Finding a target density among crystals that contain phosphorus

In this exercise I search 12 crystals that contain phosphorus for a density of 5.380 g/cm³, within 0.090 g/cm³, calculating one candidate at a time with revPBE+D3(BJ) in Quantum ESPRESSO 7.5.

Below is the mean atomic mass of all candidates, known before the search.

```
candidate  structure  mean atomic mass (u)
InBPN           P3m1                  42.7
In4PN3         P-43m                  66.5
Ga4PN3         P-43m                  44.0
BAsPN           P3m1                  32.7
AlIn2SbP2       P3m1                  73.4
Al4PN3         P-43m                  22.6
B4PN3          P-43m                  14.5
AlInP2         P-4m2                  50.9
GaB3P4         P-43m                  28.3
Al2GaP2N        P3m1                  33.3
GaInP2          P3m1                  61.6
Al3GaP4        P-43m                  34.3
```

In earlier results for crystals that contain phosphorus, the mean atomic mass and the density mostly rise together: a higher mean atomic mass usually means a higher density. I let this guide the search.

My first calculation is for InBPN, which gives 5.239 g/cm³. The result is below the target. I therefore choose Ga4PN3, with a higher mean atomic mass of 44.0 u, and get 5.425 g/cm³. This is the crystal I was looking for, so the search ends after two runs.